## Status of the search among crystals of three elements for a wanted formation energy

The question is which of 8 crystals of three elements has a formation energy of -1.1602 eV/atom, within 0.1000 eV/atom. I answer it by calculating the candidates one after another with PBE in ABINIT.

Earlier calculations already provide the mean nearest-neighbour distance of each candidate. I list these values here.

<table>
<tr><th>candidate</th><th>mean nearest-neighbour distance (Å)</th></tr>
<tr><td>SrTiO3 (Amm2)</td><td>2.06</td></tr>
<tr><td>ZrNb2C3 (Immm)</td><td>2.26</td></tr>
<tr><td>Si3GeO8 (Immm)</td><td>1.79</td></tr>
<tr><td>Zn4Te3Se (P-43m)</td><td>2.58</td></tr>
<tr><td>Zr2HfB6 (R-3m)</td><td>2.06</td></tr>
<tr><td>InAlN2 (R3m)</td><td>1.97</td></tr>
<tr><td>YTaO4 (P-4m2)</td><td>2.10</td></tr>
<tr><td>HfTiMo2 (P2/m)</td><td>2.72</td></tr>
</table>

Among crystals of three elements, earlier results show that a larger mean nearest-neighbour distance mostly goes with a higher formation energy. I let this guide which candidate to try. The first candidate is YTaO4, with a formation energy of -3.0238 eV/atom. Since the result is too low, I moved to Zn4Te3Se, whose mean nearest-neighbour distance is larger at 2.58 Å. The result is -0.5092 eV/atom. Since the result is too high, I moved to ZrNb2C3, whose mean nearest-neighbour distance is smaller at 2.26 Å. The result is -0.7255 eV/atom. At this stage I have no further candidate to try. According to my results and the rule behind the search, the mean nearest-neighbour distance of the wanted crystal should be between 2.10 Å and 2.26 Å, and none of the untried crystals lies there. The closest I reached was -0.7255 eV/atom, for ZrNb2C3.